Calculations with GFN1-xTB in tblite were used to determine the strain along [11-20] under uniaxial stress at which W3MoSe2S6 (P3m1) attains a minimum direct gap of 0.85 eV, within 0.01 eV. Within this study, runs can be made at -1.5, 0, +1.5 and +3 % and at no other setting.

Starting from −1.5 %, we obtain 0.92 eV. +1.5 % was tried next, because the first run, made at the end of the range of settings, gave a value that was too high and left candidates on one side only. It gave 0.77 eV.

From a straight line through the two most recent points, the target lies at roughly −0.1 %. At 0 %, the closest setting available, we obtain 0.85 eV. No further settings were tried, as this value falls within the tolerance. The search thus required three runs.

All calculations from this search appear in the following table, in the order in which they were run.

| strain (%) | minimum direct gap (eV) |
|---|---|
| −1.5 | 0.92 |
| 1.5 | 0.77 |
| 0 | 0.85 |